Among 14 crystals of four elements, a crystal is sought whose density is 5.15 g/cm³, within 0.10 g/cm³. Each candidate is calculated in turn with PBE+D3(BJ), using the unnamed plane-wave code. For all candidates the mean atomic mass is known in advance, as listed here.

| candidate | structure | mean atomic mass (u) |
|---|---|---|
| W2Mo2SeS7 | Pm | 71.91 |
| Nb3W5Se8S8 | P1 | 86.92 |
| HfSnSeS3 | C2/m | 78.73 |
| MgCdPI | P3m1 | 73.65 |
| ZrHfTe2Se2 | P2/m | 113.81 |
| Ge4TeSeS6 | Pm | 57.45 |
| Ga12Te9SeS2 | P31m | 88.67 |
| ZrPbBr2O2 | P4mm | 81.70 |
| Nb2Se3SBr4 | Cm | 77.44 |
| WMoSe3S | P3m1 | 91.46 |
| SrHgPBr | Pmm2 | 99.77 |
| ScBiSb2Te6 | Pm | 126.31 |
| MgHgH3F | Amm2 | 41.15 |
| LiH3CO3 | Pna2_1 | 8.75 |

For crystals of four elements, previous results indicate that the density is mostly higher where the mean atomic mass is higher. Candidates are chosen accordingly. The first candidate is ZrHfTe2Se2, whose density comes out as 7.10 g/cm³. The result exceeds the target, so the search turns to a lower mean atomic mass. With Nb2Se3SBr4, whose mean atomic mass is 77.44 u, the value is 5.20 g/cm³. This crystal is the one sought, and the search ends here.